# Which of the crystals of space group P4/mmm has the wanted Debye temperature

We look for a crystal with a Debye temperature of 618.7 K, allowing 10.0 K, among 9 crystals of space group P4/mmm. One candidate at a time is calculated with MACE-MPA-0 in MACE. The table below lists each candidate with its mean atomic mass, which is known in advance.

```
candidate   mean atomic mass (u)
TiVC2                         31
TiAlAg2                       73
AlCuPt6                      158
LuMgNO                        57
Fe2NiCuPt4                   127
HfTiPb2O6                     74
EuHfSO2                       79
TiAl2Cu                       41
Hf2TaNbC4                     85
```

For crystals of space group P4/mmm, previous results suggest a simple guide: where the mean atomic mass is higher, the Debye temperature is mostly lower. The candidates are picked with this in mind.

We begin with AlCuPt6. Its Debye temperature comes out as 281.6 K. The result falls short, and the next choice is Hf2TaNbC4, whose mean atomic mass of 85 u is lower. It yields 611.9 K. This is close enough to 618.7 K, so this crystal is the answer to the search.